Finding a crystal with a target mean nearest-neighbour distance among crystals that contain copper

Among 11 crystals that contain copper, we look for a mean nearest-neighbour distance of 2.5403 Å, within 0.0200 Å, by computing one candidate at a time with PBEsol in VASP 6.6.1. The following table gives the known mean atomic mass of each candidate.

| candidate | structure | mean atomic mass (u) |
|---|---|---|
| Cu4GeSnTe6 | Cm | 100.9 |
| CuSiSb2 | P4/mmm | 83.8 |
| Co3Cu | P-6m2 | 60.1 |
| Cu4BiP3S4 | Pm | 57.0 |
| AlNiCuRh | P4mm | 63.0 |
| Ti2CuW2 | Cm | 105.4 |
| Eu2CuO4 | I4/mmm | 61.6 |
| Al5CuRu2 | Pmm2 | 50.1 |
| AlNiCuAg | F-43m | 64.3 |
| SrLaCuO4 | I4mm | 50.6 |
| BaCu2AsP | P4mm | 74.1 |

Among crystals that contain copper, earlier results indicate that the mean atomic mass and the mean nearest-neighbour distance mostly rise together, with a higher mean atomic mass pointing to a larger mean nearest-neighbour distance. This guides the search. The first candidate is Cu4BiP3S4, whose mean nearest-neighbour distance comes out at 2.2161 Å. To bring the value up, we move to CuSiSb2, which has a higher mean atomic mass (83.8 u). Its result is 2.9169 Å. A straight line through the last two results puts the target at a mean atomic mass of about 69.4 u. Of the remaining candidates, BaCu2AsP comes closest (74.1 u) and gives 2.4792 Å. The results to date and the search rule narrow the mean atomic mass of the wanted crystal to the range from 74.1 u to 83.8 u. No candidate that we have not yet tried falls within it, so the search stops after three runs. The closest value comes from BaCu2AsP, at 2.4792 Å.